## A crystal with the wanted formation energy among crystals that contain boron

You want to know which of 10 crystals that contain boron comes to a formation energy of −0.75 eV/atom, give or take 0.04 eV/atom. I work through them one at a time with LDA in CP2K. Earlier calculations give the mean nearest-neighbour distance for each candidate, listed below.

```
candidate,structure,mean nearest-neighbour distance (Å)
AlIn2B3N6,P3m1,1.82
BNO4,I-4,1.38
AlB5Sb2N4,Cm,1.62
Al3B3AsN5,Amm2,1.60
AlGaB2As4,P-42m,2.19
InB2N3,P6_3/mcm,1.55
AlBP2,Amm2,1.98
InBAsP,Ima2,2.18
AlB3As2N2,Pmm2,1.61
B6P,R-3m,1.75
```

Among crystals that contain boron, a larger mean nearest-neighbour distance mostly goes with a higher formation energy, according to earlier results. That guides which candidate I try. The first candidate is AlGaB2As4, with a formation energy of −0.02 eV/atom. Since the result lies above the target, I pick B6P, whose mean nearest-neighbour distance is smaller at 1.75 Å. It gives −0.30 eV/atom. Too high, so I move to a smaller mean nearest-neighbour distance. BNO4 has 1.38 Å and comes out at −1.13 eV/atom. A straight line through the last two results puts the target at a mean nearest-neighbour distance of about 1.55 Å. Of the crystals left, InB2N3 comes nearest (1.55 Å), and it gives −0.77 eV/atom. That is within the tolerance, so this is the crystal the search was for.